For LiPb2BiO6 (R3), the biaxial strain in the (0001) plane giving an effective hole mass of 1.90 mₑ within 0.01 mₑ is searched for, using PBEsol as implemented in VASP. The settings considered here are restricted to -1.5, -1, -0.5 and 0 %.

Starting at -1.5 %, the calculation gives 1.99 mₑ.

Since the result at the outermost setting already exceeded the target, only settings on one side were left. The calculation was then repeated with -0.5 %, which gave 1.93 mₑ.

A straight line through the last two runs reaches the target at about 0.00 %. The nearest available setting, 0 %, gives 1.91 mₑ.

The result is therefore sufficiently close to the target of 1.90 mₑ, and no further runs were needed.